Using r2SCAN+D3(BJ) in GPAW 26.7.0, the minimum direct gap of 11 crystals of three elements is calculated one candidate at a time until one lies within 0.040 eV of 1.935 eV. The crystal structures were relaxed beforehand with LDA.

For all candidates, the mean atomic mass is known in advance:

```
candidate          mean atomic mass (u)
Ga3As2P (Imm2)                       65
Al4GaAs5 (Imm2)                      55
AlGa3P4 (Cm)                         45
NaGe3P3 (Pmc2_1)                     48
NaLi2Bi (Heusler)                    61
MgZn2Se3 (P3m1)                      65
Ga3AlN4 (Cm)                         37
MgZn2O3 (P3m1)                       34
AlGa2As3 (P3m1)                      65
In2AsP (P-4m2)                       84
Ga3AlAs4 (Cm)                        67
```

For crystals of three elements, earlier results indicate that the minimum direct gap is mostly smaller where the mean atomic mass is higher. The choice of candidates follows this.

The search begins with AlGa2As3. Its minimum direct gap is 1.485 eV.

Being below the target, this calls for a lower mean atomic mass. Al4GaAs5, at 55 u, gives 1.828 eV.

A straight line through the last two results puts the target at a mean atomic mass of about 52 u. Of the remaining candidates, NaGe3P3 comes nearest (48 u) and gives 1.650 eV.

Contrary to the rule of thumb, NaGe3P3 lies further from the target. The mean atomic mass alone does not decide the result, and the search goes on. Being below the target, this calls for a lower mean atomic mass. AlGa3P4, at 45 u, gives 1.948 eV.

The crystal matches the target value 1.935 eV within the tolerance, which ends the search.